The aim is to find the share of Ti replaced by Ta at which BaTiO3 (cubic perovskite) has a lattice parameter a of 3.98 Å, within 0.01 Å. Method: HSE06 in the unnamed code. The available settings are 0, 33.3, 66.7 and 100 %, and no others can be run.

The first run, at 33.3 %, gives 4.02 Å. That is too high, and one run does not show which way to go. A second run at 66.7 % gives 4.05 Å. The last step went the wrong way. The next run goes to the other side, at 0 %, and gives 3.98 Å. Close enough to the target. Search finished after three runs.